# Search over biaxial strain in the (100) plane for a target mean nearest-neighbour distance of CsAgF3 (I4/mcm)

The target was a mean nearest-neighbour distance of 2.3059 Å, within 0.0020 Å, for CsAgF3 (I4/mcm), to be reached by choosing the biaxial strain in the (100) plane. The calculations were done with r2SCAN in VASP. Only -3.6, -2.4, -1.2 and 0 % were available as settings for the runs.

At 0 %, the first result was 2.3246 Å. The last value was too high. The next setting, −1.2 %, was taken from the side indicated by the fact that stretching a crystal usually moves its atoms apart, and the run gave 2.3147 Å. A straight line through the last two runs reached the target at about −2.3 %. The nearest available setting was −2.4 %, which gave 2.3057 Å. That value was close enough to 2.3059 Å, and the search stopped there, having taken three runs.